**What biaxial strain in the (111) plane brings the volume per atom of KBr (rock salt) to a target value**

Here the goal is a volume per atom of 36.748 Å³ for KBr (rock salt), within 0.040 Å³, and the setting to vary is biaxial strain in the (111) plane. All runs use MACE-MPA-0 in MACE. As for the grid, it covers -2.4, -1.6, -0.8 and 0 % and nothing in between, since no other settings could be run.

A first run at 0 % yields 37.502 Å³. Given that stretching a crystal usually gives it more volume and that the result is too high, -0.8 % is next. That run returned 37.283 Å³. Drawing a straight line through the last two points puts the target near -2.75 %. At -2.4 %, the closest setting available, the result is 36.757 Å³. With that, the target is met within tolerance and no further runs are needed.